The aim of this search is an elastic constant C44 of 56.30 GPa within 4.00 GPa among 9 crystals that contain indium. The elastic constant C44 of each candidate was calculated individually with LDA in SIESTA.

The mean nearest-neighbour distance of each candidate is known from earlier calculations and is listed below.

| candidate | structure | mean nearest-neighbour distance (Å) |
|---|---|---|
| In3CuP2Te2 | P-4m2 | 2.540 |
| GaInN2 | P-4m2 | 2.005 |
| In2BiSb | P-4m2 | 2.836 |
| AlIn2As3 | P-3m1 | 2.722 |
| In3BiO6 | R3 | 2.154 |
| GaInP2 | P-4m2 | 2.411 |
| YIn3N4 | Pm-3m | 2.345 |
| In2Au | antifluorite | 2.800 |
| YSc2InN4 | I-4m2 | 2.222 |

For crystals that contain indium, earlier calculations show that the elastic constant C44 mostly falls as the mean nearest-neighbour distance rises: a larger mean nearest-neighbour distance usually comes with a lower elastic constant C44. This guided my choice.

For the first candidate, In3CuP2Te2, the calculation gives 34.53 GPa.

Since the result falls short of the target, the next candidate has a smaller mean nearest-neighbour distance. I took GaInP2 (2.411 Å) and obtained 54.11 GPa.

The search therefore ends here, with this crystal as the one sought.